**Finding a crystal with a chosen effective electron mass among single layers**

This section describes a search over 8 single layers. The target is an effective electron mass of 1.426 mₑ, with a tolerance of 0.020 mₑ, and each effective electron mass is computed with rev-vdW-DF2 in CP2K, one candidate at a time.

The table below gives the minimum direct gap for each candidate, taken from earlier calculations.

| candidate | minimum direct gap (eV) |
|---|---|
| PbBi2Se4 | 1.18 |
| GeSb2Te3Se | 0.76 |
| MoTe2 | 1.04 |
| ZrHfO4 | 4.67 |
| W3Se2S4 | 1.82 |
| SnSb2Te4 | 0.83 |
| CaZnH4O4 | 3.43 |
| Ge2SeS | 1.50 |

Among single layers, a larger minimum direct gap mostly goes with a larger effective electron mass, according to earlier results. This guided which candidate to try next.

The search begins with SnSb2Te4. Its effective electron mass is 0.100 mₑ. The result is below the target. We therefore pick ZrHfO4, whose minimum direct gap is larger at 4.67 eV, and obtain 1.433 mₑ. This crystal therefore meets the requirement, which completes the search after two runs.